We want to find the biaxial strain in the (010) plane at which Mo2Te3S (Imm2) has a band gap of 0.79 eV, to within 0.02 eV. The calculations use HSE06 in VASP 6.6.1. For the structures, we relied on a prior relaxation with r2SCAN+rVV10. Only the settings -1, -0.5, 0, +0.5 and +1 % can actually be computed here.

Starting at 0 %, we obtain 0.98 eV. The value is too high, and one run alone does not show the direction, so we add a run at -0.5 %. Result: 1.05 eV. A linear estimate from the last two points puts the target near +1.36 %, so we run at +1 %, the closest setting, and get 0.79 eV. This is within the tolerance, and no further runs are needed.